Which of the crystals of four elements has the wanted formation energy

I looked for a formation energy of −1.734 eV/atom, within 0.090 eV/atom, among 10 crystals of four elements. Each candidate was calculated in turn, using PBE in VASP. From earlier calculations, the candidates have the following mean nearest-neighbour distances.

| candidate | mean nearest-neighbour distance (Å) |
|---|---|
| ZnGa4CdO8 (F-43m) | 2.032 |
| ZnSi2GeN4 (I-4) | 1.873 |
| Zr2GeSnO8 (I-42m) | 1.965 |
| Ta4Al8Cu3Pt (Immm) | 2.706 |
| Cd2Sn2Te3Se (P4/mmm) | 3.038 |
| SrFeSe2N (P4/mmm) | 2.375 |
| BaNb2Bi2O11 (R-3m) | 2.036 |
| Sr2HfPbO6 (Fm-3m) | 2.249 |
| Al6GaSbAs6 (Imm2) | 2.504 |
| Sr2NbInO6 (Amm2) | 2.097 |

Among crystals of four elements, a larger mean nearest-neighbour distance mostly goes with a higher formation energy. That guides the choice here.

The first candidate was Cd2Sn2Te3Se. Its formation energy came out at −0.318 eV/atom.

Too high. Next was Al6GaSbAs6, with a smaller mean nearest-neighbour distance of 2.504 Å. The result was −0.405 eV/atom.

The value was too high, so the next candidate needed a smaller mean nearest-neighbour distance. ZnGa4CdO8 has 2.032 Å. Its result was −1.689 eV/atom.

That matches −1.734 eV/atom within the tolerance. This is the one. It took three runs.